We look for a crystal among 9 crystals that contain lead whose minimum direct gap is 0.951 eV, to within 0.080 eV. Each candidate is calculated in turn with r2SCAN, using VASP. Structural relaxation had been done separately, with PBEsol, prior to the calculations reported here.

Each candidate's mean atomic mass, which is known beforehand, is given below.

```
candidate                  mean atomic mass (u)
HfPbO3 (cubic perovskite)                  86.7
Pb6TeS5 (P3m1)                            127.6
Hf2SiPbO8 (I-4m2)                          60.0
HgPbS2 (R-3m)                             118.0
SrZrHfPbO6 (I-4)                           66.1
Hg2Pb2TeSe3 (Pm)                          147.5
TlPbI2Br (P4/mmm)                         149.1
Ti2SiPb3O9 (P4/mmm)                        59.3
LaNbPb2O6 (Fm-3m)                          74.2
```

The choice of candidates is guided by earlier results for crystals that contain lead, in which a higher mean atomic mass mostly came with a smaller minimum direct gap. For Ti2SiPb3O9, the first crystal calculated, the result is 1.496 eV. This is too high, so a crystal with a higher mean atomic mass is next: LaNbPb2O6, whose mean atomic mass is 74.2 u. It gives 1.972 eV. The step to LaNbPb2O6 increased the distance to the target. Clearly the mean atomic mass does not account for everything, so we continue. To bring the value down, we go to a higher mean atomic mass. The candidate HgPbS2, at 118.0 u, gives 1.137 eV. From a linear estimate through the last two results, the target lies near a mean atomic mass of 127.8 u. The closest remaining candidate is Pb6TeS5, at 127.6 u, which gives 0.993 eV. This is the crystal that was looked for, so the search ends here.